We want the minimum direct gap of MgO (rock salt) at 3.59 eV, within 0.04 eV. Calculations with PBE0@PBE in GPAW tell us which thickness of a film with (110) faces achieves this. The calculations start from crystal structures that PBEsol has already relaxed. We treat the settings as a discrete list: 4.5, 8.9, 13.4 and 17.9 Å. A run at any value outside this list is not possible.

The first run, at 8.9 Å, gives 4.39 eV.

The result is above the target. To find the direction, we run at 17.9 Å as well, and obtain 4.47 eV.

This step takes us further from the target, so we try 4.5 Å on the opposite side. It gives 3.60 eV.

That value lies close enough to the target, 3.59 eV, and we stop after three runs.